Among 10 crystals that contain iridium, the one with a Debye temperature of 247.41 K, within 8.00 K, is sought. The Debye temperature is calculated with PBEsol in VASP for one candidate at a time. Earlier calculations provide the volume per atom for each candidate. These values are collected below.

| candidate | volume per atom (Å³) |
|---|---|
| Y3AgIr2 (P-3m1) | 20.303 |
| TaCu2Ir (P4/mmm) | 13.754 |
| Ni3IrSi8 (Pm-3m) | 13.543 |
| Y3Ag2Ir (P-3m1) | 21.503 |
| AgIr2W (P4/mmm) | 15.119 |
| ZrIrSi3 (I4mm) | 15.856 |
| AlCuIr2 (P3m1) | 13.506 |
| Ni3Ir (Pmm2) | 11.498 |
| TaRh2Ir (P4/mmm) | 14.376 |
| AlCuAgIr (P3m1) | 14.185 |

Among crystals that contain iridium, earlier results show that the Debye temperature is mostly lower where the volume per atom is larger. The candidates are chosen with this in mind.

1. As the first candidate, ZrIrSi3 is calculated, and its Debye temperature comes out as 288.67 K.
2. This result is above the target, so a crystal with a larger volume per atom is taken next: Y3AgIr2, whose volume per atom is 20.303 Å³. It gives 255.58 K.
3. From the last two results, a linear estimate points to a volume per atom of roughly 21.401 Å³. Among those left, Y3Ag2Ir is closest with 21.503 Å³. It returns 245.01 K.

This crystal is therefore accepted as the one looked for, and the search is concluded.